Which of the crystals of space group Pmmm that contain ruthenium meets a target Debye temperature

To find a Debye temperature of 284.2 K, within 1.0 K, among 8 crystals of space group Pmmm that contain ruthenium, we evaluate the candidates one at a time with SevenNet-0 in SevenNet. The following table reports the volume per atom of each candidate as known from earlier calculations.

| candidate | volume per atom (Å³) |
|---|---|
| NiPdPtRu | 14.010 |
| AlRhRu | 17.183 |
| TiCoRhRu | 13.492 |
| NiPtIrRu | 13.811 |
| TaRuO4 | 11.493 |
| NiPtRhRu | 13.680 |
| MnNiPtRu | 13.186 |
| TiTaCo2Rh2Ru2 | 13.747 |

Earlier results for crystals of space group Pmmm that contain ruthenium show that those with a larger volume per atom mostly have a lower Debye temperature, and this guides the choice of the next candidate.

A calculation for TiCoRhRu, the first candidate, yields 296.2 K.

Too high, so we pick a crystal with a larger volume per atom. The choice is NiPdPtRu, at 14.010 Å³, which gives 314.3 K.

Contrary to the rule of thumb, NiPdPtRu takes the result further from the target. The volume per atom evidently does not decide everything, and we continue. To bring the result down, the next candidate is AlRhRu, whose volume per atom of 17.183 Å³ is larger. It gives 284.2 K.

With this result, the search has found the crystal it looks for.